At which pressure does the volume per atom of Sr2TaBiO6 (Amm2) reach 15.26 Å³, within 0.07 Å³? We answer this with PET-MAD-S 1.6 calculations in UPET. The calculations can be set up for the following settings and no others: 0, 1.5, 3 and 4.5 GPa.

The first run, at 3 GPa, gives 15.65 Å³. The value so far is too high. Since pressure lowers the volume per atom, the next run uses 4.5 GPa. It gives 15.31 Å³. The result lies within the tolerance, and the target of 15.26 Å³ is met after two runs.